This search looks for the biaxial strain in the (010) plane at which the density of W3MoS8 (Pmm2) comes to 7.285 g/cm³, within 0.010 g/cm³. Each run uses PBE+D3(BJ) in the unnamed code. Only the values -0.8, 0, +0.8 and +1.6 % can be sampled in the calculations.

A first run at 0 % yields 7.186 g/cm³. The last value was too low. It is known that stretching a crystal usually lowers its density. This points to -0.8 % as the next setting. The run gave 7.282 g/cm³. This is within the tolerance of the target. The search ends here.